Looking through crystals that contain phosphorus for a wanted mean nearest-neighbour distance

Aim: among 12 crystals that contain phosphorus, find one with a mean nearest-neighbour distance of 2.553 Å (tolerance 0.020 Å). Each candidate is calculated in turn with PBEsol, using VASP 6.6.1. The mean atomic mass of each candidate is already known:

| candidate | structure | mean atomic mass (u) |
|---|---|---|
| Al5B2As5P2 | R3m | 42.4 |
| Ni4P3S5 | R3 | 40.7 |
| ZrPtSiP | P4/nmm | 86.3 |
| TaNb2P3 | P-3m1 | 76.6 |
| Ga4PN3 | Amm2 | 44.0 |
| K4PI | R-3m | 52.4 |
| AlGa3As2P2 | Cmm2 | 56.0 |
| Al2In5As6P | Imm2 | 79.2 |
| CdSiAsP | Cc | 61.6 |
| GaInP2 | Aem2 | 61.6 |
| MgSiAsP | R3m | 39.6 |
| Zn3P2 | Ia-3 | 51.6 |

In earlier results for crystals that contain phosphorus, a larger mean nearest-neighbour distance was mostly found together with a higher mean atomic mass. This steers the choice. For Ga4PN3, taken first, the calculated mean nearest-neighbour distance is 2.010 Å. Too low, so next a crystal with a higher mean atomic mass: TaNb2P3 (mean atomic mass 76.6 u), which gives 2.507 Å. Linear estimate from the last two results: target near a mean atomic mass of 79.6 u. Closest remaining candidate is Al2In5As6P (79.2 u). Result: 2.558 Å. Match found: this is the crystal that was looked for. Search closed.